We set out to find which biaxial strain in the (0001) plane gives Sc4InN5 (R-3m) a minimum direct gap of 1.353 eV, within 0.010 eV, by calculating with PBE in VASP. Any answer has to come from a short list, since runs are available at -1.6, -0.8, 0, +0.8 and +1.6 % and nowhere in between.

The opening run is made at 0 % and returns 1.417 eV. This is above the target, but one run alone cannot say in which direction to move. A second run at −1.6 % gives 1.296 eV.

Drawing a straight line through the two most recent results puts the target near −0.85 %. We run at −0.8 %, the closest setting on offer, and get 1.358 eV. This falls within the tolerance of the target, and the search ends after three runs.